# Screening crystals that contain silicon for a target band gap

Out of 13 crystals that contain silicon, I wanted one whose band gap came to 3.69 eV within 0.20 eV. I ran revPBE calculations in SIESTA 5.4.2, one candidate after another. I used structures that had been relaxed beforehand with PBEsol.

Each candidate's mean atomic mass was known in advance and is given here.

| candidate | structure | mean atomic mass (u) |
|---|---|---|
| Si3N4 | I-43d | 20 |
| Si3GeO8 | Immm | 24 |
| ScInSiGeO7 | P1 | 34 |
| Ti3Co3SiGe2 | P-6 | 55 |
| Zr3Co3SiGe2 | P-6 | 69 |
| ZrSi4GeN8 | Pm | 28 |
| Si4GeC | Imm2 | 33 |
| ZrSiC2 | P6_3mc | 36 |
| Ir3RuSi8 | Cmmm | 75 |
| Si3Ge3N8 | Pm | 30 |
| CoPdW8Si2 | P422 | 141 |
| CoPtW8Si2 | P422 | 148 |
| Ti3SiO8 | Cmmm | 25 |

I relied on a trend seen in earlier results for crystals that contain silicon: a higher mean atomic mass mostly came with a smaller band gap.

1. My first pick was Zr3Co3SiGe2, with a result of 0.00 eV.
2. Too low, so I moved to a lower mean atomic mass and tried Si3N4, whose mean atomic mass is 20 u. The result was 4.07 eV.
3. A linear estimate from the previous two results put the target at a mean atomic mass near 25 u. Next was Ti3SiO8, whose mean atomic mass of 25 u was the closest left, and it came out at 1.58 eV.
4. The result fell short, so the next pick was Si3GeO8, which has a lower mean atomic mass (24 u). That gave 3.80 eV.

With this crystal inside the tolerance, the search was complete after four runs.